Screening crystals that contain selenium for a wanted mean nearest-neighbour distance

Out of 10 crystals that contain selenium, we want the one with a mean nearest-neighbour distance of 1.746 Å within 0.010 Å. The mean nearest-neighbour distance comes from PBE calculations in CP2K 2026.2, done candidate by candidate. For every candidate we already know the mean atomic mass. It is listed below.

| candidate | structure | mean atomic mass (u) |
|---|---|---|
| SnSe2 | P6_222 | 92 |
| MgSeO4 | Cmcm | 28 |
| Ta2SeSN2 | P4mm | 83 |
| SrAgSeF | P4/nmm | 73 |
| Zn2SeS | Cm | 60 |
| BaPb3Se2S2 | R-3m | 123 |
| ScBSe3 | I-4m2 | 59 |
| HfTiSe4 | I-4m2 | 90 |
| ZnHgTeSe | Pmm2 | 118 |
| HfNb3Se8 | Cmmm | 91 |

A useful guide for crystals that contain selenium: in earlier results, a higher mean atomic mass mostly came with a larger mean nearest-neighbour distance. We choose candidates with this in mind.

We start with SrAgSeF, which gives 2.672 Å.

To bring the value down we choose a lower mean atomic mass: ScBSe3 has 59 u and gives 2.330 Å.

A linear estimate from the last two results points to a mean atomic mass of about 35 u. The closest remaining candidate is MgSeO4, at 28 u. It gives 1.747 Å.

This is close enough to the target of 1.746 Å, and the search ends with this crystal after three runs.